Searching crystals of space group P2/m for a given formation energy

To find a crystal with a formation energy of -0.63 eV/atom, within 0.02 eV/atom, candidates from a set of 8 crystals of space group P2/m are calculated one by one. The calculations use PBE in VASP. For every candidate, the mean atomic mass is already known. It is given in the following table.

| candidate | mean atomic mass (u) |
|---|---|
| WMo7N8 | 60 |
| Fe2CoPt | 91 |
| Co3NiSb2As6 | 77 |
| NbWMo2 | 117 |
| GaInTeSe | 98 |
| TiCrMo2N4 | 43 |
| Ni5Pt | 81 |
| Hf3GeO8 | 61 |

Among crystals of space group P2/m, earlier results suggest that a higher mean atomic mass mostly goes with a higher formation energy. The search uses this to choose the next candidate.

The search starts with GaInTeSe, whose formation energy turns out to be -0.30 eV/atom. The last result is too high, so a crystal with a lower mean atomic mass is next: Fe2CoPt, whose mean atomic mass is 91 u. It gives -0.04 eV/atom. With Fe2CoPt, the result went the wrong way. This shows that the mean atomic mass is not the only factor, and the search continues from here. To bring the result down, the search picks a crystal with a lower mean atomic mass: Co3NiSb2As6 (77 u). It gives -0.22 eV/atom. A linear estimate from the last two results places the target near a mean atomic mass of 45 u. The closest remaining candidate is TiCrMo2N4, at 43 u. It gives -0.63 eV/atom. The search stops here, since this crystal is the one that was looked for.